This search goes through 10 films with (11-20) faces until one reaches a density of states near the Fermi level of 0.75 states/eV per atom within 0.03 states/eV per atom. Calculations use PBEsol in Quantum ESPRESSO 7.5, one candidate at a time. For each candidate, the mean nearest-neighbour distance is already known from previous calculations:

\begin{tabular}{lrrr}
\hline
candidate & crystal structure & film & mean nearest-neighbour distance (Å) \\
\hline
Zr2Ti2CN3(11-20) & R3m & 4.7 Å & 2.10 \\
HfTiN2(11-20) & P-6m2 & 7.6 Å & 2.06 \\
ZrTiC(11-20) & R3m & 6.4 Å & 2.08 \\
TiCrSb2(11-20) & P-3m1 & 4.0 Å & 2.66 \\
Ti4AlCoN2(11-20) & P-6m2 & 4.4 Å & 2.11 \\
FePd(11-20) & R-3m & 4.0 Å & 2.50 \\
TaNbN2(11-20) & P-6m2 & 7.4 Å & 2.09 \\
LaCuO3(11-20) & R-3c & 5.5 Å & 1.96 \\
Ti2AlN(11-20) & P6\_3/mmc & 7.4 Å & 2.19 \\
CoNi(11-20) & WC type & 7.4 Å & 2.37 \\
\hline
\end{tabular}

In earlier results for films with (11-20) faces, the density of states near the Fermi level is mostly higher where the mean nearest-neighbour distance is larger. The search relies on this within these crystals.

The search begins with Zr2Ti2CN3(11-20), whose density of states near the Fermi level is 0.40 states/eV per atom. Below the target, so the search turns to a larger mean nearest-neighbour distance. CoNi(11-20), at 2.37 Å, yields 1.36 states/eV per atom. From a linear estimate, the target lies at a mean nearest-neighbour distance of about 2.20 Å. Among the candidates left, Ti2AlN(11-20) is closest with 2.19 Å, giving 0.64 states/eV per atom. The search ends here without a match. The results so far and the search rule put the wanted crystal at a mean nearest-neighbour distance between 2.19 Å and 2.37 Å, but none of the untried candidates falls in that range. The closest result was that of Ti2AlN(11-20), at 0.64 states/eV per atom.